Below, the biaxial strain in the (001) plane is varied for Si (diamond) until its mean nearest-neighbour distance lies within 0.002 Å of 2.332 Å. The calculations were done in VASP 6.6.1 with MS2. Calculations are available only at the following settings: -2, -1, 0, +1 and +2 %.

The first run, at 0 %, gives 2.350 Å. We know that stretching a crystal usually moves its atoms apart. With the value too high, the next run uses -1 % and gives 2.341 Å.

Drawing a straight line through the last two results, we expect the target at about -2.0 %. The run at -2 %, the nearest setting we can use, gives 2.331 Å. That is close enough to the target of 2.332 Å, and the search ends after three runs.